**The density across crystals of space group I4/mmm that contain oxygen and the search for a target value**

The task is to find, among 13 crystals of space group I4/mmm that contain oxygen, a crystal whose density is 3.55 g/cm³, within 0.07 g/cm³. Each candidate is calculated in turn with SevenNet-0 as implemented in SevenNet 0.13.0.

The following table gives the mean atomic mass, which is known for all candidates.

```json
[
  {"candidate": "Sr2ZnCu2S2O2", "mean atomic mass (u)": 52},
  {"candidate": "Sr2TiO4", "mean atomic mass (u)": 41},
  {"candidate": "Sr2ZrO4", "mean atomic mass (u)": 47},
  {"candidate": "SrCaCo2O4", "mean atomic mass (u)": 39},
  {"candidate": "Ba3V2O7", "mean atomic mass (u)": 52},
  {"candidate": "Sc2SO2", "mean atomic mass (u)": 31},
  {"candidate": "Sr2MoO4", "mean atomic mass (u)": 48},
  {"candidate": "Sr2RuO4", "mean atomic mass (u)": 49},
  {"candidate": "Mg4CuO5", "mean atomic mass (u)": 24},
  {"candidate": "Sr2CrO4", "mean atomic mass (u)": 42},
  {"candidate": "Ca2NbO4", "mean atomic mass (u)": 34},
  {"candidate": "La2TeO2", "mean atomic mass (u)": 87},
  {"candidate": "SrLi2Nb2O7", "mean atomic mass (u)": 33}
]
```

The choice of the next candidate follows a tendency seen in earlier results for crystals of space group I4/mmm that contain oxygen, where a higher mean atomic mass mostly goes with a higher density.

A first calculation for Sr2ZrO4 yields 4.91 g/cm³. The value exceeds the target, so we turn to a lower mean atomic mass and calculate Sc2SO2 (31 u), which yields 3.60 g/cm³. This crystal is therefore the one that was sought, and the search ends after two runs.